## Finding the share of Te replaced by S that gives CdTe (zinc blende) a chosen Debye temperature

This search concerns CdTe (zinc blende). We want its Debye temperature to come to 278 K, within 7 K, by choosing the share of Te replaced by S. Each setting is calculated with Stillinger-Weber in LAMMPS 22 Jul 2025. The runs are limited to 0, 25, 50, 75 and 100 %.

We start at 25 %. The result is 212 K.

This value is too low. One run does not show which way to go. So we make a second run at 50 %. It gives 236 K.

A linear estimate from the last two runs points to about 94 %. We take the nearest setting, 100 %. The result is 332 K.

By a straight line through the last two points, the target lies at about 72 %. We run at 75 %, the nearest setting. This gives 281 K.

At 75 %, the result is 281 K. This lies within the tolerance. The search ends after four runs.